The question is which thickness of a film with (010) faces gives ZnGeN2 (Pna2_1) a mean nearest-neighbour distance of 1.881 Å, allowing 0.002 Å. It is settled by PBEsol calculations in GPAW. The data cover the settings 6.4, 9.6, 12.8 and 16 Å and no others.

A first calculation at 16 Å returns 1.886 Å.

Too high a value at the very first setting, which lies at one end of the range, leaves settings on one side only. Of these, 9.6 Å is tried next and gives 1.872 Å.

The target now lies between the results at 9.6 Å and 16 Å, so the next run is at 12.8 Å, between them. It gives 1.881 Å.

That result meets the target of 1.881 Å within the tolerance, so no further runs are needed.